## Search over biaxial strain in the (001) plane for a target Fermi velocity of LaS (rock salt)

The aim was to find the biaxial strain in the (001) plane at which the Fermi velocity of LaS (rock salt) reached 7.274 ×10⁵ m/s, within 0.030 ×10⁵ m/s. This was determined by calculations with PBEsol in the unnamed code. Only the settings -2, -1, 0, +1 and +2 % were accessible to the calculations.

The first run, at 0 %, gave 7.068 ×10⁵ m/s.

This was lower than the target. A single result did not show in which direction to move, so the calculation was repeated at +1 %, which gave 6.914 ×10⁵ m/s.

A linear estimate put the target at approximately −1.3 %. The closest setting that could be used was −1 %, where the result was 7.182 ×10⁵ m/s.

Drawing a straight line through the two most recent results gave an estimate of about −1.7 %. At −2 %, the nearest setting available, the value was 7.284 ×10⁵ m/s.

This value satisfied the tolerance set for the target, and the search finished after four runs in total.